The aim is to find the strain along [010] under uniaxial stress at which the transverse strain of Ge2N2O (Cmc2_1) equals -0.200 % to within 0.020 %. Calculations were performed with PET-MAD-S 1.6 in UPET 0.3.1. The computed settings are restricted to -2, -1, +1 and +2 %.

The first run, at +1 %, gives -0.124 %.

The result is too high. The side of the next step is fixed by the fact that a crystal that is stretched in one direction usually shrinks across it, and the run at +2 % gave -0.198 %. The result agrees with the target of -0.200 % within the tolerance, so no further runs were made.